We want to find the share of N replaced by C that brings the volume per atom of NbN (NiAs type) to 10.44 Å³, with a tolerance of 0.03 Å³, using PBEsol calculations in VASP 6.6.1. Runs are available only at 0, 33.3, 66.7, 83.3 and 100 %, and no intermediate settings may be used.

Our first run is made at 66.7 %, and it gives 10.77 Å³. We are above the target and do not yet know the direction to move in, so we calculate at 83.3 % as well and get 10.87 Å³. A straight line through the last two runs reaches the target at about 12 %. The nearest available setting is 0 %, and it gives 10.42 Å³. The result lies within the tolerance, and the search for 10.44 Å³ is complete after three runs.